For HfNb2N3 (P4/mmm), the question is which pressure yields a density of 10.586 g/cm³, within 0.010 g/cm³. The answer is sought through PBEsol calculations performed with VASP. The runs were restricted to 0, 1.5, 3, 4.5 and 6 GPa, and no other settings can be evaluated.

The first run, at 0 GPa, gives 10.435 g/cm³.
At this stage the result is too low. It is known that pressure raises the density. The search therefore moves to 3 GPa, where the value is 10.534 g/cm³.
From the last two runs, a linear estimate puts the target at approximately 4.6 GPa. The nearest setting that can be used is 4.5 GPa, which gives 10.582 g/cm³.
With 10.582 g/cm³ at 4.5 GPa, the requirement is satisfied. In all, three runs were made.